Task: find the strain along [0001] under uniaxial stress that gave Mg3Sb2 (P-3m1) a uniaxial stress of −1.2 GPa, to within 0.1 GPa. The calculations were done with LDA in Quantum ESPRESSO. The available settings were -1.6, -0.8, +0.8 and +1.6 %, and no calculations were made between or beyond them.

We began at +1.6 % and obtained 1.2 GPa. Given a value that was too high, and given that more stretching needs more tensile stress, the search moved to −0.8 %. The calculation returned −0.6 GPa. A straight line through the last two runs reached the target at about −1.60 %. The nearest available setting was −1.6 %, which gave −1.2 GPa. With the result inside the tolerance around the target of −1.2 GPa, the search finished after three runs.